### Search among crystals that contain molybdenum for a given Young's modulus

11 crystals that contain molybdenum. Looking for a Young's modulus of 487 GPa (within 8 GPa). One calculation per candidate, PBEsol in VASP. The table lists the volume per atom for each candidate. These values come from earlier calculations.

```
candidate	structure	volume per atom (Å³)
RuWMo2	Heusler	15.051
Ga2Mo3	P4/mbm	14.909
InMo3	P4/mmm	16.672
TiMo3	R-3m	15.275
Ta2WMoN4	Pmm2	10.329
MoP	WC type	14.143
CuPtMo2	Pmm2	14.220
NbMo	Cmme	16.318
CrMo	CsCl type	13.290
AlRh2Mo	P4/mmm	13.703
Mo2Si3Ge	P4mm	13.675
```

We pick using a trend seen before in crystals that contain molybdenum. Those with a larger volume per atom mostly have a lower Young's modulus. The trend is not assumed beyond crystals that contain molybdenum.

Began with Ga2Mo3, which gives 260 GPa. This is below the target, so a crystal with a smaller volume per atom is next: Ta2WMoN4, with 10.329 Å³. It gives 486 GPa. So this crystal meets the target of 487 GPa. Search finished after two runs.